At which thickness of a film with (110) faces does the work function of TaVC2 (P4/mmm) reach 3.81 eV, within 0.02 eV? You answer this with r2SCAN calculations in VASP. You start from structures that were already relaxed with PBEsol. You can run the calculation only at 4.3, 6.5, 8.6 and 10.8 Å.

The first run, at 6.5 Å, gives 3.70 eV.

The value is below the target. A single run gives no direction, so you try 4.3 Å next and get 3.44 eV.

The direction was wrong. A run at 8.6 Å, on the opposite side, gives 3.77 eV.

The last step went the right way but not far enough, so the next run goes further, to 10.8 Å. It gives 3.81 eV.

This lies within the tolerance, so the search stops.